A target mean nearest-neighbour distance in crystals that contain niobium

So we have 14 crystals that contain niobium to pick from. Target mean nearest-neighbour distance: 2.2314 Å, tolerance 0.0200 Å. Calculations are PBE in VASP 6.6.1, one crystal at a time.

For each candidate we already know the mean atomic mass. Here it is:

\begin{tabular}{lrr}
\hline
candidate & structure & mean atomic mass (u) \\
\hline
NaSc2NbO6 & P4mm & 30 \\
NbAlRhRu & P4mm & 81 \\
Sc2TaNbO8 & Pmma & 41 \\
Sc2TaNbN4 & P3m1 & 52 \\
Hf3Nb3Al2C4 & P-3m1 & 76 \\
TiNbO4 & Imm2 & 34 \\
LaNb2AlO8 & C2 & 40 \\
TaNbW2C4 & P2/m & 86 \\
BaSrScNbO6 & P4/nmm & 46 \\
BaNbO3 & cubic perovskite & 56 \\
TaNb2Co8Mo & P3m1 & 78 \\
ZrTiNb2O8 & I-42m & 38 \\
TaNb4N5 & P-6m2 & 62 \\
NbGeO4 & R-3m & 38 \\
\hline
\end{tabular}

We look at earlier results for crystals that contain niobium. Those with a higher mean atomic mass mostly show a larger mean nearest-neighbour distance. So we choose with that in mind. Let's begin with NaSc2NbO6. We get 2.0240 Å. Too low. So next we want a higher mean atomic mass. That's Sc2TaNbN4, at 52 u. It gives 2.2063 Å. The straight line through the last two results hits the target near 55 u in mean atomic mass. Of the crystals left, BaNbO3 is nearest, with 56 u. It comes out at 2.2354 Å. That is close enough to 2.2314 Å. We are done after three runs.